Using VASP 6.6.1 with r2SCAN, we calculate the effective electron mass of 10 crystals of four elements one at a time, until one reaches 1.232 mₑ within 0.040 mₑ. Earlier calculations provide the minimum direct gap of every candidate, which we collect here.

| candidate | structure | minimum direct gap (eV) |
|---|---|---|
| NaLaCo4O8 | F-43m | 1.788 |
| SrLi4CS | P-6m2 | 1.343 |
| ZnCd5Se5S | Cm | 1.135 |
| CsNaBeF4 | P6_3 | 7.210 |
| Zn2BeHg3Se6 | Cm | 0.370 |
| LaLuMgO4 | Aem2 | 4.494 |
| Ga3AsP2O12 | C2 | 4.620 |
| YSc2Ga3N6 | Cm | 1.557 |
| SrHfAl2O6 | I-42m | 3.714 |
| Cd4SiSnO8 | P2/m | 1.301 |

Earlier results for crystals of four elements show that those with a larger minimum direct gap mostly have a larger effective electron mass. We use this to guide the choice of candidates. The first candidate is SrHfAl2O6, and its effective electron mass comes out as 1.124 mₑ. We are below the target, and a crystal with a larger minimum direct gap comes next: LaLuMgO4, at 4.494 eV. Its result is 1.240 mₑ. With this, the target of 1.232 mₑ is met, and the search among the crystals ends.